A crystal with a set bulk modulus, sought among crystals with the cubic Laves structure that contain aluminium

A search is made among 9 crystals with the cubic Laves structure that contain aluminium for a bulk modulus of 41.9 GPa, within 2.0 GPa. One candidate at a time is calculated, with PET-OMat-S in UPET.

Earlier calculations give the following values of mean nearest-neighbour distance for the candidates.

| candidate | mean nearest-neighbour distance (Å) |
|---|---|
| LuAl2 | 2.90 |
| HfAl2 | 2.79 |
| YAl2 | 2.95 |
| ScAl2 | 2.84 |
| BaAl2 | 3.19 |
| CaAl2 | 3.00 |
| LaAl2 | 3.05 |
| ZrAl2 | 2.81 |
| SrAl2 | 3.10 |

Previous results for crystals with the cubic Laves structure that contain aluminium indicate that a larger mean nearest-neighbour distance mostly comes with a lower bulk modulus. Candidates were chosen with this in mind.

1. First candidate: ZrAl2. Result: 110.0 GPa.
2. The value lies above the target. A larger mean nearest-neighbour distance is therefore sought, and BaAl2, at 3.19 Å, gives 43.1 GPa.

The target of 41.9 GPa is met by this crystal. The search is complete after two runs.